The target is a lattice parameter a of 3.34 Å, with a tolerance of 0.01 Å, and the candidates are 14 crystals of space group R3m. Their lattice parameter a is calculated one by one with Tersoff in LAMMPS. Each candidate's mean atomic mass is known from the outset and is listed below.

| candidate | mean atomic mass (u) |
|---|---|
| Si6C | 25.79 |
| Si4Ge | 36.99 |
| Si9Ge5 | 43.99 |
| Si6Ge | 34.45 |
| Si3Ge4 | 53.54 |
| Si3C | 24.07 |
| Si3Ge5 | 55.93 |
| Si7C | 26.08 |
| Si7Ge | 33.65 |
| Si9C | 26.48 |
| Si7Ge3 | 41.45 |
| Si11Ge3 | 37.63 |
| SiGe13 | 69.45 |
| Si2Ge3 | 54.81 |

Earlier results suggest a useful rule for crystals of space group R3m: where the mean atomic mass is higher, the lattice parameter a is mostly larger as well. The search followed this rule in choosing candidates.

For SiGe13, the first candidate, the lattice parameter a is 3.99 Å.

As this is above the target, the next candidate is Si6C, whose mean atomic mass of 25.79 u is lower. Its calculation yields 3.58 Å.

This is too high, so a crystal with a lower mean atomic mass is tried next: Si3C, whose mean atomic mass is 24.07 u. It gives 3.34 Å.

Since this lies within the tolerance, the crystal in question is the one sought, and the search stops after three runs.